The question is which biaxial strain in its plane brings the ionisation energy of Bi5SbS9 (single layer) to 6.54 eV, within 0.01 eV. Calculations with HSE03 in VASP 6.6.1 answer it. Structures: relaxed with PBE prior to these calculations. The available settings are limited to 0, +1, +2 and +3 %.

At 0 % the result is 6.51 eV.

The first run used the setting at one end of the range, and its value came out too low. That leaves only the settings on one side, so +1 % is tried next. It gives 6.54 eV. The target was 6.54 eV. This result is within tolerance, and the search stops here.